For W5MoN6 (P-6m2), the pressure is varied until the lattice parameter c equals 16.9977 Å within 0.0200 Å. Each run is an LDA calculation in SIESTA. The accessible settings are limited to 0, 5, 10 and 20 GPa.

The first run, at 5 GPa, gives 17.0881 Å. Pressure usually shortens the lattice parameters. With the value too high, this points to 10 GPa as the next setting. Result: 17.0405 Å. Correct direction, insufficient step. Next: 20 GPa. Result: 16.9495 Å. The results for the adjacent settings 10 GPa and 20 GPa enclose 16.9977 Å, yet each lies outside the tolerance. The closest result belongs to 10 GPa and amounts to 17.0405 Å. Joining the two results by a straight line gives an estimate of about 14.7 GPa for the target.